Among 15 crystals that contain lithium, a crystal with a minimum direct gap of 6.0 eV (tolerance 0.2 eV) is sought. Candidates are calculated one after the other with HSE06@PBE using GPAW. The calculations were performed on structures previously relaxed at the PBE level.

Known values of the mean atomic mass are given for all candidates in the following table.

| candidate | structure | mean atomic mass (u) |
|---|---|---|
| Li4H3ClO3 | P2_1/m | 10.38 |
| NaLiCl2 | R-3m | 25.21 |
| LiTlBr2 | P4/mmm | 92.78 |
| CsLiBr2 | P4/mmm | 74.91 |
| NaLiAl2O4 | Pc | 18.49 |
| Li2HfWO6 | R3 | 47.22 |
| LiTa2AgO6 | Cmmm | 57.27 |
| NaLiTaNbO6 | C2 | 39.98 |
| Li2HfF6 | P-31m | 34.04 |
| LiBiTe2 | R-3m | 117.78 |
| LiAsF6 | R-3 | 24.48 |
| Li3Al2GaO6 | P31m | 20.04 |
| SrLi2MgP2O8 | P-3 | 22.55 |
| LiBiO3 | R-3 | 52.78 |
| LiTaO3 | Pnma | 47.18 |

Among crystals that contain lithium, those with a higher mean atomic mass have mostly been found to have a smaller minimum direct gap. The choice is guided accordingly.

The search is begun with LiBiO3, for which 2.6 eV is obtained.

The value falls short of the target. Next, Li4H3ClO3 is chosen for its lower mean atomic mass (10.38 u), and 6.4 eV is obtained.

By a straight line through the last two points, the target lies near a mean atomic mass of 14.84 u. NaLiAl2O4, with 18.49 u, comes closest and gives 6.1 eV.

This crystal is accordingly taken as the one that was looked for, and no further crystals are examined.